For GePb3C2 (P3m1), we seek the strain along [0001] under uniaxial stress that yields a volume per atom of 22.47 Å³ to within 0.01 Å³, by means of PBEsol calculations in GPAW. No settings other than 0, +1.5, +3 and +4.5 % were included in the calculations.

An initial run at 0 % yields 22.29 Å³. The result to date is too low. It is established that stretching a crystal usually gives it more volume, so the search continues with +3 %, for which a value of 22.47 Å³ is obtained. The result agrees with 22.47 Å³ to within the tolerance, so the search ends here, after two runs in total.